Calculations with PBEsol, carried out in Quantum ESPRESSO, are used to find the pressure at which HfB2 (P6/mmm) has a minimum optical phonon frequency of 458.25 cm⁻¹, to within 1.00 cm⁻¹. At settings other than 0, 2.5, 5 and 10 GPa, no runs could be done.

The calculation at 0 GPa serves as a starting point and gives 450.17 cm⁻¹. At the outermost setting the first result falls short of the target. The remaining candidates all lie on one side of it, so 2.5 GPa follows, with the result 456.11 cm⁻¹.

The last step went in the right direction but not far enough. The next run is at 5 GPa, further along, and gives 461.89 cm⁻¹. Between the adjacent settings 2.5 GPa and 5 GPa the result passes the target of 458.25 cm⁻¹ without either value lying within the tolerance. The nearest result is that of 2.5 GPa, 456.11 cm⁻¹. Interpolating linearly, the target would be reached at about 3.4 GPa.